### Searching among crystals that contain zinc for a wanted band gap

The question here was which of the 10 crystals that contain zinc reaches a band gap of 1.9 eV to within 0.2 eV. I used rSCAN in Quantum ESPRESSO 7.5 and calculated the candidates one after the other. Before these calculations, I had relaxed the crystal structures with PBEsol.

The candidates and their known mean atomic mass are given in the following table.

```
candidate                  mean atomic mass (u)
Zn3BeS4 (P-43m)                           41.67
MgZn4Cd3O8 (Pm)                           46.94
CdZnS2 (P-4m2)                            60.48
MgZnO2 (P-4m2)                            30.42
Zn3P2 (P4_2/nmc)                          51.62
ZnBeS2 (P-4m2)                            34.63
ZnAu (NiAs type)                         131.18
Zn4CdS5 (I-4m2)                           53.42
Rb2CaZnF6 (P4/mmm)                        39.04
RbZnF3 (cubic perovskite)                 41.57
```

Among crystals that contain zinc, a higher mean atomic mass mostly goes with a smaller band gap, according to earlier results. This helped me decide which candidate to try.

For RbZnF3, the first candidate, I got a band gap of 4.9 eV. Since the result was above the target, I moved to a higher mean atomic mass and tried Zn4CdS5 (53.42 u), which gave 2.3 eV. This was too high, so I chose a crystal with a higher mean atomic mass next: CdZnS2, whose mean atomic mass is 60.48 u. It gave 1.9 eV. I found that CdZnS2 reaches 1.9 eV, which meets the target, so the search ended here after three runs.